Screening crystals of space group Immm for a target net spin moment per atom outside the frozen 4f shells

Calculations with PBE in VASP are made one candidate at a time to find which of 13 crystals of space group Immm has a net spin moment per atom outside the frozen 4f shells of 1.27 μB, within 0.05 μB. For each candidate, the volume per atom from previous calculations is given in the table below.

```json
[
  {"candidate": "Tb3Mn4Si2Ge2", "volume per atom (Å³)": 18.42},
  {"candidate": "NdFe10Si2", "volume per atom (Å³)": 12.88},
  {"candidate": "Tm3Mn4Ge4", "volume per atom (Å³)": 17.55},
  {"candidate": "Ho6InCo2", "volume per atom (Å³)": 24.75},
  {"candidate": "Er3Cr4Ge4", "volume per atom (Å³)": 18.38},
  {"candidate": "Tb3Ga8Ni2Ir", "volume per atom (Å³)": 17.65},
  {"candidate": "Dy3Mn2Sn9", "volume per atom (Å³)": 25.31},
  {"candidate": "TmV2Fe10", "volume per atom (Å³)": 12.75},
  {"candidate": "Er6InCo2", "volume per atom (Å³)": 24.40},
  {"candidate": "PrTmFe2Si4", "volume per atom (Å³)": 16.95},
  {"candidate": "Tm6GaNi2", "volume per atom (Å³)": 23.40},
  {"candidate": "HoAl6Fe6", "volume per atom (Å³)": 14.03},
  {"candidate": "DyGa6Fe6", "volume per atom (Å³)": 14.23}
]
```

The choice of candidates follows a trend seen in earlier results for crystals of space group Immm, where a larger volume per atom mostly goes with a smaller net spin moment per atom outside the frozen 4f shells.

The calculation for Tb3Mn4Si2Ge2, chosen first, gives a net spin moment per atom outside the frozen 4f shells of 0.99 μB.

Too low. Moving to a smaller volume per atom, the next candidate is PrTmFe2Si4 (16.95 Å³), with a result of 0.00 μB.

For PrTmFe2Si4, the result departed from the target, in contrast to the expected trend. This shows that the volume per atom alone does not decide the result. The search continues. Since the value falls short of the target, a crystal with a smaller volume per atom is chosen next. This is TmV2Fe10, at 12.75 Å³, which gives 1.27 μB.

The result agrees with the target of 1.27 μB within the tolerance. The search ends with this crystal.